Determination of the biaxial strain in the (0001) plane at which ZnS (P6_3mc) attains a specified in-plane stress

The biaxial strain in the (0001) plane at which the in-plane stress of ZnS (P6_3mc) reaches 2.61 GPa, within 0.30 GPa, is sought. It is determined by calculations with PET-OMat-S in UPET 0.3.1. Calculations are available only at the settings -2, -1, +1 and +2 %.

A first calculation is made at −1 %, with the result −1.52 GPa. Because more stretching needs more tensile stress, a value that is too low indicates on which side the search should continue. Accordingly, +1 % is tried next, and 1.44 GPa is obtained. From a straight line through the two latest points, the target is expected at about +1.8 %. A run at +2 %, the nearest possible setting, gives 2.80 GPa. The result agrees with the target, 2.61 GPa, to within the tolerance. The search is therefore stopped.